# Finding the pressure at which MoPBr (P-6m2) reaches a target density of states near the Fermi level

The aim was to find the pressure that brings the density of states near the Fermi level of MoPBr (P-6m2) to 0.770 states/eV per atom, within a tolerance of 0.006 states/eV per atom, on the basis of PBE+D3(BJ) calculations carried out in VASP. Runs can be carried out only at 0, 1.5, 3 and 6 GPa, with no intermediate settings.

A first calculation at 0 GPa gives a value of 0.885 states/eV per atom.

With the first run placed at one end of the range of settings and its result too high, all remaining candidates lie on a single side. Among them, 1.5 GPa comes next, and it gives 0.845 states/eV per atom.

A straight line through the last two runs reaches the target at about 4.3 GPa. The nearest available setting is 3 GPa, which gives 0.815 states/eV per atom.

From a straight line through the last two points, the target should lie at roughly 5.2 GPa. The run at 6 GPa, the nearest setting available, yields 0.771 states/eV per atom.

With this result inside the tolerance, the search stops, having taken four runs in total.

The table below lists all of the runs described above, in the order in which they were carried out.

| pressure (GPa) | DOS within 0.2 eV of the Fermi level (states/eV per atom) |
|---|---|
| 0 | 0.885 |
| 1.5 | 0.845 |
| 3 | 0.815 |
| 6 | 0.771 |